At which strain along [111] under uniaxial stress does the volume per atom of In4As3P (P-43m) reach 27.641 Å³, within 0.020 Å³? PET-OMAD-S calculations in UPET are used to find out. No settings other than -0.8, 0, +0.8 and +1.6 % can be run.

Starting from 0 % gives 27.519 Å³.

The value so far is too low. Since stretching a crystal usually gives it more volume, the next run uses +0.8 %, which gives 27.638 Å³.

The search ends at +0.8 %, which gives 27.638 Å³ and so meets the target.